# Searching among bismuth-doped crystals for a crystal with a chosen substitution energy

Target for this search: a substitution energy of 1.27 eV, within 0.07 eV, among 9 bismuth-doped crystals. Candidates are calculated in turn with PET-OMAD-S in UPET 0.3.1.

Earlier calculations already provide change in volume per atom for all candidates, summarised in this table.

\begin{tabular}{lrrr}
\hline
candidate & crystal structure & defect & change in volume (\%) \\
\hline
Si5Ge3 & Cm & Bi-doped, cell of 32 atoms & 2.24 \\
PdPtGe & Pm & Bi-doped, cell of 27 atoms & 2.89 \\
InAgSe2 & R-3m & Bi-doped, cell of 52 atoms & 1.08 \\
SnSeS & I4\_1md & Bi-doped, cell of 24 atoms & 1.76 \\
WMo3Si4Ge4 & P4mm & Bi-doped, cell of 24 atoms & 4.09 \\
Zr3Tl & Pm-3n & Bi-doped, cell of 32 atoms & 0.19 \\
CaZn2Sb2 & P-3m1 & Bi-doped, cell of 30 atoms & 0.68 \\
HgZnTe2 & I-42d & Bi-doped, cell of 32 atoms & 0.33 \\
Hg2TeS & R3m & Bi-doped, cell of 28 atoms & -1.24 \\
\hline
\end{tabular}

Among bismuth-doped crystals, a larger change in volume per atom has mostly gone with a higher substitution energy in earlier results, and the choice here follows this. Starting with Bi-doped InAgSe2, the calculation gives 1.35 eV. Since the result is above the target, Bi-doped CaZn2Sb2 is chosen next for its smaller change in volume per atom of 0.68 %. Its result is 2.76 eV. That is further from the target than before, so the change in volume per atom of Bi-doped CaZn2Sb2 did not predict it well. The search continues. Since the result is too high, Bi-doped Zr3Tl is chosen next for its smaller change in volume per atom of 0.19 %, and it gives −0.65 eV. Next, Bi-doped HgZnTe2 is chosen, since its change in volume per atom of 0.33 % lies nearest to the 0.47 % given by a straight line through the last two results. It gives 1.28 eV. Being within the tolerance, this crystal concludes the search.